Which of 10 crystals that contain boron has a minimum direct gap of 5.5 eV, within 0.2 eV? To answer this, the minimum direct gap is calculated with GLLB-SC in GPAW for one candidate after another. Before these calculations, the structures were relaxed with HSE06. Each candidate's mean atomic mass is already available and is shown in the table below.

| candidate | structure | mean atomic mass (u) |
|---|---|---|
| GaBN2 | P3m1 | 27.14 |
| ScBN2 | P3m1 | 20.95 |
| B2SbAs | Cm | 54.58 |
| CuBSe2 | I-42d | 58.07 |
| Mg3BN3 | P4/mmm | 17.96 |
| B8SbAsP6 | Amm2 | 29.31 |
| BN | zinc blende | 12.41 |
| Ga2B3N5 | Cm | 24.19 |
| GaBAsP | R3m | 46.61 |
| Al3BP4 | Amm2 | 26.96 |

For crystals that contain boron, earlier results indicate that the minimum direct gap is mostly smaller where the mean atomic mass is higher. The choice of candidates follows this trend.

The first candidate is CuBSe2, and its minimum direct gap comes out at 2.7 eV. Since the value is too low, the next choice is GaBAsP, with a lower mean atomic mass of 46.61 u. The result is 1.6 eV. The result for GaBAsP moved away from the target, against the rule of thumb, so the mean atomic mass does not settle the matter on its own. The search continues. Since the value is too low, the next choice is GaBN2, with a lower mean atomic mass of 27.14 u. The result is 5.1 eV. From the last two results, a straight line reaches the target at a mean atomic mass of roughly 24.91 u. The remaining candidate closest to this is Ga2B3N5, at 24.19 u, and it gives 5.4 eV. This crystal meets the requirement, and the search ends here.